Below, the strain along [0001] under uniaxial stress is varied for Mn3Fe3Ge2 (P-6m2) until its density lies within 0.005 g/cm³ of 8.282 g/cm³. The calculations were done in the chgnet package with CHGNet 0.3.0. Calculations are available only at the following settings: -4.5, -3, -1.5 and 0 %.

The first run, at 0 %, gives 8.254 g/cm³. Given that the value is too low and that stretching a crystal usually lowers its density, the appropriate next setting is -3 %. It yields 8.283 g/cm³. With this result the target of 8.282 g/cm³ is met, and the search ends.